Worked example: which biaxial strain in the (111) plane yields the wanted volume per atom for Mg3ZnTe4 (P-43m)

Problem: at which biaxial strain in the (111) plane does the volume per atom of Mg3ZnTe4 (P-43m) reach 33.678 Å³, within 0.090 Å³? We answer this with calculations using PET-OMAD-S in UPET 0.3.1. Runs are possible only at the settings 0, +1.5, +3 and +4.5 %.

The first run is at 0 %. It gives 31.947 Å³. Physics helps here: stretching a crystal usually gives it more volume. The current value is too low. So we move to +3 %. Its result is 33.098 Å³. The linear estimate is +4.5 %. Of the available settings, +4.5 % is nearest. It yields 33.658 Å³. This lies within the tolerance, so we are done.